### Searching among crystals of space group Pmn2_1 that contain silicon for a target maximum zone-centre phonon frequency without LO shift

Using MACE-MPA-0 in MACE 0.3.16, we calculate the maximum zone-centre phonon frequency without LO shift of 10 crystals of space group Pmn2_1 that contain silicon one by one until a value of 401.3 cm⁻¹, within 4.0 cm⁻¹, is found. The bulk modulus of each candidate is known from earlier calculations and is listed in the following table.

| candidate | bulk modulus (GPa) |
|---|---|
| NiPdSi2 | 159.31 |
| NbCo2MoSi2 | 244.76 |
| Pd2SiGe | 124.40 |
| HfNiSiGe | 97.41 |
| PdPtSiGe | 143.43 |
| Ni2SiGe | 147.64 |
| Ti2NiIrSi2 | 179.10 |
| Pt2SiGe | 170.55 |
| CoNiSiGe | 160.97 |
| ZrIr2MoSi2 | 227.82 |

The choice of the next candidate follows a tendency seen in earlier results for crystals of space group Pmn2_1 that contain silicon, where a higher bulk modulus mostly goes with a higher maximum zone-centre phonon frequency without LO shift.

The search begins with PdPtSiGe. Its maximum zone-centre phonon frequency without LO shift is 339.6 cm⁻¹. Since the result is too low, the next candidate should have a higher bulk modulus. We choose ZrIr2MoSi2, with 227.82 GPa, and obtain 355.1 cm⁻¹. The value falls short of the target, so we turn to a higher bulk modulus and calculate NbCo2MoSi2 (244.76 GPa), which yields 403.2 cm⁻¹. No further crystals need to be examined, since this one meets the target within the tolerance.